# Search among crystals of space group Imm2 that contain selenium for a given formation energy

We search 15 crystals of space group Imm2 that contain selenium for a formation energy of -0.20 eV/atom, within 0.05 eV/atom. One candidate is calculated at a time, with PET-OMAD-S in UPET. Earlier calculations provide the mean nearest-neighbour distance for all candidates, as listed here.

```
candidate	mean nearest-neighbour distance (Å)
Zn3Se2S	2.36
Cd5TeSe4	2.65
Zn3SeS2	2.34
Sc2GeSeS3	2.53
GeSb2Te2Se2	2.71
Hg2PbTe2Se	2.80
Mg6Zn2Te7Se	2.69
Hg5TeSe4	2.66
Zn3Hg2SeS4	2.38
Zn2CdSeS2	2.38
BiSbTe2Se	3.01
Ti2SeS	2.49
Cd4HgTe3Se2	2.73
Zn5TeSe4	2.46
Mg2PbTe2Se	2.75
```

Earlier results for crystals of space group Imm2 that contain selenium show that those with a larger mean nearest-neighbour distance mostly have a higher formation energy. This guides the choice.

Candidate 1 is Zn3SeS2, with a result of -0.77 eV/atom. Too low. We pick a candidate with a larger mean nearest-neighbour distance, Hg5TeSe4 (2.66 Å). The result is -0.18 eV/atom. This is the one that was looked for. The search stops after two runs.